Among 12 crystals that contain gallium, one with an effective hole mass of 2.59 mₑ, within 0.02 mₑ, was sought by calculating candidates in sequence with VASP 6.6.1 and SCAN.

The band gap of each candidate is known from earlier calculations and is listed in the following table.

```
candidate          band gap (eV)
ScAl2Ga2N5 (R3m)           2.973
Al3Ga2In3N8 (Pm)           1.500
Ga2AsP (Pmn2_1)            1.143
Al2GaInS6 (P-3m1)          1.274
YGa3InN5 (Imm2)            1.159
GaB3P4 (P-43m)             0.715
AlGaIn2N4 (I-4)            1.327
Ga2CdS4 (spinel)           1.919
AlGa2In2P5 (R3m)           1.254
Al2GaAs3 (I-4m2)           1.622
GaN (wurtzite)             2.227
Sc2AlGaN4 (I-4)            3.155
```

Earlier results for crystals that contain gallium show that those with a larger band gap mostly have a larger effective hole mass, and I used this to guide the choice.

I began with YGa3InN5, which gave 0.54 mₑ. With the result too low, a larger band gap was called for, and Sc2AlGaN4 (3.155 eV) came next, giving 2.59 mₑ. That places the crystal within the tolerance, and the search among the candidates ended there.